Searching crystals that contain boron for a wanted net spin moment per atom

We search 9 crystals that contain boron for a net spin moment per atom of 0.7 μB, within 0.1 μB, calculating one candidate after another with PBEsol as implemented in SIESTA 5.4.2.

For reference, the following table lists the density of states near the Fermi level of each candidate, taken from earlier calculations.

\begin{tabular}{lrr}
\hline
candidate & structure & DOS within 0.2 eV of the Fermi level (states/eV per atom) \\
\hline
FePdB2 & I-4m2 & 0.6 \\
FeNiB2 & I-4m2 & 0.6 \\
MnFeB & Ima2 & 1.1 \\
FeNiB2 & Imma & 0.4 \\
Mn2GaB & Pmn2\_1 & 0.6 \\
FeCoB2 & Pmn2\_1 & 0.6 \\
FeNiB & Ima2 & 0.8 \\
FeCo2NiB4 & Amm2 & 0.4 \\
FeCoNi2B2 & Fmm2 & 0.9 \\
\hline
\end{tabular}

Earlier work on crystals that contain boron suggests a helpful rule for them: where the density of states near the Fermi level is higher, the net spin moment per atom is mostly larger as well. This guides the choice. First up is FeNiB2 (Imma), which gives 0.2 μB. Since the result is below the target, the next candidate should have a higher density of states near the Fermi level. We pick FeNiB (0.8 states/eV per atom), which gives 0.7 μB. This is the crystal we were looking for, so the search stops here.